# Finding the biaxial strain in the (100) plane that gives Ga2CuAgSe4 (I-4) the volume per atom we want

Here is how I looked for the biaxial strain in the (100) plane that brings the volume per atom of Ga2CuAgSe4 (I-4) to 23.227 Å³, within 0.010 Å³. All runs used r2SCAN in VASP 6.6.1. Keep in mind that the calculations can only be done at -0.5, 0, +0.5 and +1 %.

The first run, at 0 %, gave 23.322 Å³.

With the current value too high, and given that stretching a crystal usually gives it more volume, the sensible next step was −0.5 %. It produced 23.232 Å³.

That was close enough, so the search ended after two runs.